Can one of 8 crystals that contain silicon reach a Debye temperature of 389 K? A match within 9 K counts. We test candidates one after another with r2SCAN, run in VASP 6.6.1. Past calculations have worked out the volume per atom for each of these crystals. The table below collects them.

| candidate | volume per atom (Å³) |
|---|---|
| TiSiO4 (F-43m) | 20.5 |
| Ca2Si (antifluorite) | 30.7 |
| SrSi2 (I4_1/amd) | 22.8 |
| ZrSi2 (Cmcm) | 16.8 |
| Si3Bi4 (P-43m) | 31.3 |
| SiGe (wurtzite) | 21.4 |
| PtIrSi (half-Heusler) | 15.0 |
| SiC3 (P-4m2) | 8.0 |

Earlier results for crystals that contain silicon show a pattern. Those with a larger volume per atom mostly have a lower Debye temperature. This guides the choice of the next candidate.

1. The search begins with ZrSi2. The calculation gives 580 K.
2. That is too high. So the next crystal should have a larger volume per atom. We pick TiSiO4, with 20.5 Å³. It gives 476 K.
3. Fitting a straight line to the last two results gives a volume per atom of about 23.6 Å³. So SrSi2 is next, at 22.8 Å³. Its result is 391 K.

The result is within the tolerance of the target value. This crystal is the answer.